Looking through crystals of space group Cmcm for a target value of effective electron mass

Target: an effective electron mass of 0.20 mₑ, within 0.05 mₑ, for one of 8 crystals of space group Cmcm. Calculations are done one at a time with LDA in CP2K 2026.2. Known band gap values for the candidates, from earlier calculations:

| candidate | band gap (eV) |
|---|---|
| ZrAl2O5 | 4.736 |
| TiAl2O5 | 2.976 |
| InI | 0.811 |
| CaSO4 | 6.049 |
| InCl | 0.544 |
| Ge3SO6 | 2.590 |
| Sn3SO6 | 2.344 |
| CuBiSCl2 | 0.489 |

Guide for the choice: in earlier results for crystals of space group Cmcm, band gap and effective electron mass mostly rise together. First candidate: Sn3SO6, with an effective electron mass of 0.72 mₑ. Since the value is too high, a crystal with a smaller band gap is chosen next. This is InI, with 0.811 eV, and it gives 0.19 mₑ. This crystal fits the target, and the search ends after two runs.